Finding the biaxial strain in the (001) plane that gives SiGe5N8 (Pm) a chosen minimum direct gap

Using r2SCAN in VASP, we look for the biaxial strain in the (001) plane at which the minimum direct gap of SiGe5N8 (Pm) equals 3.090 eV to within 0.010 eV. For this question the available settings are -0.8, 0, +0.8 and +1.6 %. Intermediate values cannot be run.

Our starting point is +1.6 %, which gives 2.825 eV. Since the first run, at the very edge of the range, fell short of the target, the search could only move one way. The run at 0 % followed and returned 3.015 eV. A linear estimate from the last two runs puts the target near −0.63 %. We run at −0.8 %, the closest setting available, and get 3.087 eV. This meets the target of 3.090 eV within the tolerance, so no further runs are needed.